Pressure needed for a given density in SrHfO3 (cubic perovskite)

At what pressure does the density of SrHfO3 (cubic perovskite) come to 7.933 g/cm³, within a tolerance of 0.020 g/cm³? Calculations with LDA in SIESTA 5.4.2 are used to find out. Calculations for this entry are available only at 0, 3, 6 and 9 GPa.

The first run, at 9 GPa, gives 8.146 g/cm³.

So far the result is too high. It is known that pressure raises the density, so 6 GPa is the natural next step, and it gives 8.037 g/cm³.

A straight line through the last two runs reaches the target at about 3.1 GPa. The nearest available setting is 3 GPa, which gives 7.921 g/cm³.

This result lies within the tolerance, and the search ends.